## Finding the pressure that gives KNaZn2F6 (Fm-3m) a desired minimum direct gap

To find out which pressure gives KNaZn2F6 (Fm-3m) a minimum direct gap of 5.69 eV, within 0.01 eV, we carry out a series of HSE03 calculations in VASP 6.6.1. The crystal structures had been relaxed beforehand with PBE. Calculations are available only at the following settings: 0, 3, 6, 9 and 12 GPa.

The first run, at 0 GPa, gives 5.52 eV. The opening run was placed at the edge of the range of settings. Its result fell short of the target, which leaves only the settings on one side to explore. Moving to 6 GPa gives 5.64 eV. Drawing a straight line through the two most recent results, the target lies at roughly 8.5 GPa. At the nearest setting, 9 GPa, the result is 5.69 eV. With that, the target is met within the tolerance, and the search ends.